To find which of 11 crystals of space group P2/m reaches a Young's modulus of 201 GPa (within 10 GPa), I calculated candidates one after the other using PBE in the unnamed plane-wave code.

The table below collects the mean nearest-neighbour distance of the candidates from earlier calculations.

```json
[
  {"candidate": "BaSrCd4Sb4", "mean nearest-neighbour distance (Å)": 3.0248},
  {"candidate": "HfW3O8", "mean nearest-neighbour distance (Å)": 1.9980},
  {"candidate": "Pb4Te2SeS", "mean nearest-neighbour distance (Å)": 3.1151},
  {"candidate": "ReW3", "mean nearest-neighbour distance (Å)": 2.7319},
  {"candidate": "Ti3GeO8", "mean nearest-neighbour distance (Å)": 1.9371},
  {"candidate": "GeSn3O8", "mean nearest-neighbour distance (Å)": 2.0107},
  {"candidate": "Zr2HfN3", "mean nearest-neighbour distance (Å)": 2.2739},
  {"candidate": "WMo3N4", "mean nearest-neighbour distance (Å)": 2.1751},
  {"candidate": "Ge4Te2SeS", "mean nearest-neighbour distance (Å)": 2.8416},
  {"candidate": "Sr3Mg3N4", "mean nearest-neighbour distance (Å)": 2.2051},
  {"candidate": "TaVW2", "mean nearest-neighbour distance (Å)": 2.7129}
]
```

For crystals of space group P2/m, previous results suggest that the mean nearest-neighbour distance and the Young's modulus mostly move in opposite directions. Candidates with a larger mean nearest-neighbour distance should therefore have a lower Young's modulus, and I chose on that basis. First up was GeSn3O8, with a result of 231 GPa. That is too high, so the next candidate needed a larger mean nearest-neighbour distance: WMo3N4, with 2.1751 Å. It gave 574 GPa. With WMo3N4, the value went the wrong way despite the rule of thumb. The mean nearest-neighbour distance evidently isn't the whole story. With the result too high, Pb4Te2SeS came next because of its larger mean nearest-neighbour distance (3.1151 Å). It gave 64 GPa. The last two results, joined by a straight line, point to a mean nearest-neighbour distance of about 2.8626 Å. Among those left, Ge4Te2SeS is closest with 2.8416 Å. Its result was 100 GPa. Since the result was too low, I moved to a crystal with a smaller mean nearest-neighbour distance, TaVW2 (2.7129 Å), and got 204 GPa. Since this is within the tolerance, this crystal is the answer, found after five runs.